**The lattice parameter c of InBi (P4/nmm) as a function of share of Bi replaced by P**

We determine the share of Bi replaced by P at which the lattice parameter c of InBi (P4/nmm) reaches 4.65 Å, within 0.04 Å, using PBEsol calculations in GPAW. Calculations are available only at 0, 25, 50, 75 and 100 %.

Starting at 100 %, we obtain 4.20 Å. Because the first run, at the end of the range, produced a value below the target, the search continued on the only side left. The run at 75 % gave 4.64 Å. With this, the search for 4.65 Å is complete after two runs.